At what biaxial strain in the (001) plane does Ni5Ir3Si6Ge2 (Pm) reach an in-plane stress of 2.070 GPa, within 0.500 GPa? Calculations with PET-OMat-S in UPET 0.3.1 can answer that, as follows. Of all the settings one might want, only -2, -1, +1 and +2 % can actually be computed.

The first run, at -2 %, gives -5.479 GPa. So far the result is too low, and because more stretching needs more tensile stress, the search moves to -1 %. That run gives -2.666 GPa. A linear estimate based on the last two runs suggests +0.7 %. The closest setting is +1 %, and the calculation there gives 2.358 GPa. That is within tolerance of the target, so the search stops here.